The question is at which biaxial strain in the (001) plane the volume per atom of Al3InN4 (Pm) reaches 11.91 Å³, within 0.02 Å³. This can be answered with calculations using r2SCAN in VASP 6.6.1. Of all the settings one might want, only 0, +1, +2 and +3 % can actually be computed.

I started at +1 %, which gives 11.75 Å³. The value so far is too low. Since stretching a crystal usually gives it more volume, the next setting to try is +3 %, which gives 12.06 Å³. Fitting a straight line to the last two runs gives roughly +2.0 %. Taking the nearest available setting, +2 %, the result is 11.90 Å³. This result is close enough to 11.91 Å³, and the search ends after three runs.